Search over biaxial strain in the (010) plane for KInP2S7 (C2). Goal: density 2.462 g/cm³ ± 0.009 g/cm³. Each run uses MACE-MPA-0 in MACE. The available settings are limited to -3, -1.5, 0, +1.5 and +3 %.

The search begins at −1.5 %, with a result of 2.558 g/cm³. The last result was too high. Given that stretching a crystal usually lowers its density, 0 % is chosen next. It yields 2.509 g/cm³. The last two runs, joined by a straight line, put the target near +1.4 %. The run at +1.5 %, the closest setting available, gives 2.462 g/cm³. The target was 2.462 g/cm³. This result is within tolerance, and the search stops here.